The task is to find the biaxial strain in the (001) plane at which FeNiB2 (Pmn2_1) has a strain normal to the plane of 2.303 %. A deviation of 0.200 % is allowed. Each run is a calculation with PBE, done in VASP 6.6.1. The runs can be done at -2.4, -1.2, +1.2 and +2.4 %. No other settings are possible.

At +2.4 %, the first calculation gives -1.819 %. We have a value that is too low. It is known that a crystal that is stretched in a plane usually gets thinner across it. This points to +1.2 % as the next setting. That run gives -0.952 %. The last two runs define a straight line. On it, the target lies at roughly -3.3 %. The closest setting we can use is -2.4 %, which gives 2.228 %. The result lies within the tolerance. We are done after three runs.